Determination of the thickness of a film with (110) faces at which NaCl (rock salt) attains a specified electron affinity

Calculations with HSE06@PBE in GPAW are used to establish the thickness of a film with (110) faces that gives NaCl (rock salt) an electron affinity of 1.788 eV, to within 0.005 eV. All crystal structures had first been relaxed with PBE before the values were calculated. Calculations are available only at the settings 4, 8.1, 12.1 and 16.1 Å.

At 16.1 Å, a value of 1.700 eV is obtained.
At the outermost setting used in the first run, the value came out too low, which leaves only the settings on one side. Of these, 12.1 Å is taken next and gives 1.733 eV.
The direction is correct, but a larger step is needed. At 4 Å, a value of 1.807 eV is found.
Since the target falls between the values obtained at 4 Å and 12.1 Å, a run is made at 8.1 Å, between them, giving 1.789 eV.
Agreement with the target within the tolerance is reached, and the search is closed, four runs having been made.